Shear strain between [001] and [110] as a control on the band gap of Ba2ZrTiO6 (P4/mmm)

We ask at which shear strain between [001] and [110] the band gap of Ba2ZrTiO6 (P4/mmm) reaches 2.050 eV, within 0.006 eV, and answer this with PBE calculations in SIESTA. No settings other than 0, +1.5, +3 and +4.5 % were considered in the runs.

The search opens with a run at 0 %, which gives 2.163 eV. With the extreme setting already giving too high a value, the search can only proceed in one direction. The next run therefore uses +1.5 %, and the value it gives is 2.136 eV. The value approached the target but did not reach it. Moving on to +4.5 %, the result is 2.047 eV. That result is close enough to the target, so no further runs are needed. In total the search took three runs.

All runs mentioned in this section appear in the table below, listed chronologically.

```json
[
  {"strain (%)": 0, "band gap (eV)": 2.163},
  {"strain (%)": 1.5, "band gap (eV)": 2.136},
  {"strain (%)": 4.5, "band gap (eV)": 2.047}
]
```